Problem: at which shear strain between [1-100] and [0001] does the minimum direct gap of Ga3AsP2 (P3m1) reach 1.23 eV, within 0.01 eV? We answer this with calculations using PW91 in GPAW. The crystal structures were relaxed beforehand with PBEsol. Runs are possible only at the settings 0, +1.8, +3.6 and +5.4 %.

Start with a run at 0 %. This gives 1.26 eV. The first setting lies at the end of the range. Its value is too high. So the search continues on the one side that is left, with +3.6 %. This gives 1.18 eV. A linear estimate from the last two runs gives about +1.4 %. The nearest setting we can use is +1.8 %. There the value is 1.24 eV. The result agrees with the target 1.23 eV within the tolerance. We stop after three runs.